We want the share of In replaced by Ga that brings the lattice parameter b of In4Sb3P (Cm) to 4.50 Å. A deviation of up to 0.02 Å is accepted. The runs use MACE-MPA-0, in MACE 0.3.16. The available settings are 0, 25, 50, 75 and 100 %. No others can be run.

To begin, we take 50 %. This yields 4.40 Å. The result lies below the target, and one run gives no direction. So we also run at 0 %, which gives 4.57 Å. A straight line through the last two runs reaches the target at about 21 %. The nearest setting available is 25 %. It gives 4.49 Å. The target is met, so the search finishes.